Finding the pressure that gives ZrMn4Al8 (I4/mmm) a chosen mean nearest-neighbour distance

The task is to find the pressure at which ZrMn4Al8 (I4/mmm) has a mean nearest-neighbour distance of 2.512 Å, within 0.002 Å, using vdW-DF-cx in SIESTA 5.4.2. The choice is limited to 0, 2, 4, 6 and 8 GPa, since runs are possible only there.

Starting at 0 GPa, the value is 2.550 Å. The value so far is too high. Since pressure usually brings the atoms closer together, the next setting is 2 GPa, which gives 2.539 Å. Through the last two results, a straight line meets the target at about 6.9 GPa, so the next run is at 6 GPa. It gives 2.520 Å. By a straight line through the last two points the target lies at about 7.7 GPa. The run at 8 GPa, nearest to it, gives 2.511 Å. The search therefore ends, since the result is within the tolerance.